This protocol describes a search through 9 crystals of space group P-6m2 for a shear modulus of 49.23 GPa, within 6.00 GPa. The candidates are calculated one by one with UPET at the PET-MAD-S 1.6 level. Earlier calculations already give the mean nearest-neighbour distance for every candidate. These values are collected in the following table.

```
candidate   mean nearest-neighbour distance (Å)
Ba2Ag2BiAs                                 3.03
NbVCN                                      2.04
W2MoN3                                     2.17
Hf6AlSiC4                                  2.36
HfNb3N4                                    2.21
NbMo3N4                                    2.18
NaNbSeS                                    2.63
Zr7Nb2                                     2.94
HfTi5N6                                    2.14
```

For crystals of space group P-6m2, earlier results indicate that the shear modulus is mostly lower when the mean nearest-neighbour distance is larger. The next candidate is chosen with this in mind.

1. The first calculation, for HfTi5N6, gives 188.04 GPa.
2. Since we are above the target, we move to a larger mean nearest-neighbour distance. Ba2Ag2BiAs, at 3.03 Å, gives 26.00 GPa.
3. Linear estimate from the last two points: a mean nearest-neighbour distance of about 2.90 Å. The closest remaining candidate is Zr7Nb2, at 2.94 Å, and it yields 39.33 GPa.
4. The result is below the target. We therefore choose a candidate with a smaller mean nearest-neighbour distance, namely NaNbSeS (2.63 Å), and obtain 45.70 GPa.

This value matches the target of 49.23 GPa, so the crystal is the one sought, and we stop here.